**Search over biaxial strain in the (110) plane for a chosen minimum direct gap of AlBP2 (P-4m2)**

This search looks for the biaxial strain in the (110) plane that brings the minimum direct gap of AlBP2 (P-4m2) to 0.63 eV, to within 0.01 eV, using PBE calculations in FLEUR MaX-R8.1. A prior relaxation with PBEsol provided the crystal structures for these calculations. The workflow accepts -2.25, -1.5, -0.75 and 0 % as settings and no others.

A first calculation at 0 % gives 0.71 eV.

With the first run at an end of the range and its value too high, only one direction is left to explore. The workflow continues with -1.5 %: 0.55 eV.

The last two runs define a straight line that meets the target at about -0.75 %. The nearest possible setting, -0.75 %, yields 0.63 eV.

With this result inside the tolerance, the workflow finishes after three runs.